**Searching among crystals that contain silicon for a given formation energy**

Among 9 crystals that contain silicon, one with a formation energy of -0.396 eV/atom, within 0.090 eV/atom, is sought. Candidates are calculated one at a time with PBE in GPAW 26.7.0.

For each candidate, the volume per atom is known from earlier calculations:

```
candidate,structure,volume per atom (Å³)
Si3Sb4,P6_3/m,32.8
ZrTaSi2,Pmn2_1,16.5
NbSi3C4,P3m1,11.5
WSiC2,Pm,11.8
Si5Ge2C,Pm,18.5
Ni2Pd2SiGe3,Pm,14.8
Mg4SiGeO8,P3m1,11.1
SiGe3O8,Cmmm,9.3
TiSiPb2O6,P4/mmm,11.5
```

The choice is guided by earlier results for crystals that contain silicon: where the volume per atom is larger, the formation energy is mostly higher as well.

1. The first result, for SiGe3O8, is -1.817 eV/atom.
2. Too low. Moving to a larger volume per atom, the next candidate is Si5Ge2C (18.5 Å³), which yields 0.286 eV/atom.
3. A straight line through the last two results puts the target at a volume per atom of about 15.5 Å³. Of the crystals left, Ni2Pd2SiGe3 comes nearest (14.8 Å³), and it gives -0.395 eV/atom.

That meets the target of -0.396 eV/atom, and the search stops after three runs.